For Li3PO4 (Pmn2_1), the strain along [001] under uniaxial stress is to be found at which the minimum direct gap comes to 6.59 eV, with a tolerance of 0.01 eV. The runs are done with rSCAN in GPAW 26.7.0. The crystal structures had been relaxed with PBE before these calculations. No settings other than 0, +0.8, +1.6 and +2.4 % are accessible for the runs.

A starting run at 0 % yields 6.63 eV. Too high a value was returned by the first run, made at an extreme setting. This left settings on a single side, of which +0.8 % was taken next. It gave 6.59 eV. The result lies close enough to the target, and no further runs are needed. In total, two runs were made.